Question: at which share of Se replaced by S does the lattice parameter a of Ga2TeSe (P-6m2) reach 3.8813 Å, within 0.0040 Å? I answer it with PBE+D3(BJ) calculations in VASP 6.6.1. Runs are possible at 0, 25, 50, 75 and 100 % only, so I have to work with those points.

Run 1, at 25 %, gives 3.9132 Å. Too high, and the direction is unknown after one run. Second run at 0 %: 3.9320 Å.

Taking the last two points as a straight line puts the target at roughly 67 %, so I go to 75 %, the nearest setting. It gives 3.8719 Å. The target lies between the results at 25 % and 75 %, so I run 50 % next, between the two. Result: 3.8935 Å. I end the search without a match. 3.8813 Å lies between the results for 50 % and 75 %, which are neighbours, yet both miss by more than the tolerance. 75 % comes nearest with 3.8719 Å. Interpolating linearly between them, I would expect 3.8813 Å at about 64 %.